Using GPAW 26.7.0 with PBEsol, we go through 11 crystals of space group Cmmm, one at a time, to find a formation energy of -1.9487 eV/atom within 0.0900 eV/atom. Below, each candidate is listed with its mean atomic mass, which we already know.

```
candidate  mean atomic mass (u)
HfTi2MoO8                 41.51
TiSnS2O2                  43.78
Fe9PtSn2                  77.93
HfTiS2O2                  53.75
VPbO4                     53.69
MnCo2Ni5                  58.28
VW3                      150.62
HfVS4                     59.61
LaNi2Cu3                  74.49
Fe4Co5Pd                  62.45
InFe2                     75.50
```

Earlier results give us a hint for crystals of space group Cmmm. Those whose mean atomic mass is higher mostly have a formation energy that is higher, so we pick candidates with that in mind.

We start with Fe4Co5Pd, whose formation energy comes out as 0.0663 eV/atom. Since the result is above the target, we pick a crystal with a lower mean atomic mass, namely HfTi2MoO8 (41.51 u). It gives -2.8484 eV/atom. Drawing a straight line through the two latest results suggests a mean atomic mass of about 47.97 u. The closest remaining candidate is TiSnS2O2 (43.78 u), which gives -1.4101 eV/atom. After three runs, the search ends without a match. Judging by the results so far and the rule that guided the search, the crystal we want should have a mean atomic mass between 41.51 u and 43.78 u, but none of the untried candidates falls in that range. The closest result came from TiSnS2O2, at -1.4101 eV/atom.